At which pressure does the maximum zone-centre phonon frequency without LO shift of YSn3 (Fm-3m) reach 117 cm⁻¹, within 1 cm⁻¹? Calculations with PET-OMat-S in UPET answer this. Runs are possible only at 0, 1, 2 and 3 GPa.

The calculation at 2 GPa comes first. It gives 112 cm⁻¹. Too low. One point cannot show the direction. We try 0 GPa and get 102 cm⁻¹.

A linear estimate from the last two runs gives about 3.0 GPa. The closest setting we can use is 3 GPa. The result is 116 cm⁻¹. This is within the tolerance of the target value. We stop here after three runs.